At which pressure does the band gap of MgZnO2 (P3m1) reach 3.66 eV, give or take 0.02 eV? Calculations with HSE06+D3(BJ)-ATM in the unnamed code can answer that. Before these calculations, the structures had been relaxed with PBE. Results can be obtained for 0, 5, 10 and 15 GPa and nothing in between.

To begin with, a run at 0 GPa gives 3.41 eV. The opening run sat at one end of the range of settings, and its value was too low. With only one direction left to explore, we move to 5 GPa, which produces 3.54 eV. The linear estimate from the last two runs is about 9.6 GPa. The nearest setting to that is 10 GPa, and the run there gives 3.65 eV. This is close enough to the target of 3.66 eV, and the search stops.